We look for the biaxial strain in the (10-10) plane at which Ga3AlN4 (P3m1) has a volume per atom of 11.87 Å³, within 0.04 Å³, using PET-OMat-S calculations in UPET 0.3.1. Calculations are available only at the following settings: -2.4, -1.2, 0, +1.2 and +2.4 %.

At 0 %, the result is 11.47 Å³. The value so far is too low. Since stretching a crystal usually gives it more volume, the next run moves to +1.2 %, which gives 11.67 Å³.

From the last two runs, a linear estimate gives about +2.4 %. The closest available setting, +2.4 %, yields 11.88 Å³. With this value inside the tolerance, no further runs are needed.

The table below lists every run described above, in the order in which it was made.

```
strain (%)  volume per atom (Å³)
0                          11.47
1.2                        11.67
2.4                        11.88
```